## Finding the pressure that gives MgIrP2 (R3m) the wanted lattice parameter a

The question here is at which pressure the lattice parameter a of MgIrP2 (R3m) reaches 3.8551 Å, within 0.0020 Å. I answer it with calculations using PBE in VASP. Runs are possible only at the following settings: 0, 1, 2 and 3 GPa.

First run: at 2 GPa, the value is 3.8447 Å. The value so far is too low. Since pressure usually shortens the lattice parameters, the next run moves to 0 GPa, which gives 3.8691 Å.

A straight line through the last two runs reaches the target at about 1.1 GPa. The nearest available setting is 1 GPa, which gives 3.8565 Å. This meets the target of 3.8551 Å within the tolerance, which ends the search.